The task is to find, among 13 crystals of space group P-3m1, one whose volume per atom is 13.563 Å³ within 0.500 Å³. Calculations use rVV10 in the unnamed plane-wave code, one crystal at a time.

Each candidate's mean atomic mass is known beforehand, as listed below.

\begin{tabular}{lr}
\hline
candidate & mean atomic mass (u) \\
\hline
Ti2Pb2Te5 & 128 \\
ZrSn3S8 & 59 \\
NbSn2S6 & 58 \\
MoSn3Se8 & 90 \\
WMoTe4 & 132 \\
WMoS4 & 68 \\
WMoSe4 & 99 \\
Sc2Ge2Se3S2 & 60 \\
B2SbN & 39 \\
Hf3Se2S4 & 91 \\
Zn2Al2Se5 & 64 \\
ZrHf2VSe8 & 94 \\
Lu2Ge2O5 & 64 \\
\hline
\end{tabular}

Earlier results for crystals of space group P-3m1 show that those with a higher mean atomic mass mostly have a larger volume per atom. This guides the choice here.

1. For ZrSn3S8, the first candidate, the result is 23.454 Å³.
2. The result exceeds the target, so the search moves to a lower mean atomic mass: B2SbN (39 u) yields 13.310 Å³.

The match to 13.563 Å³ identifies this crystal as the one sought. Two runs were made in all.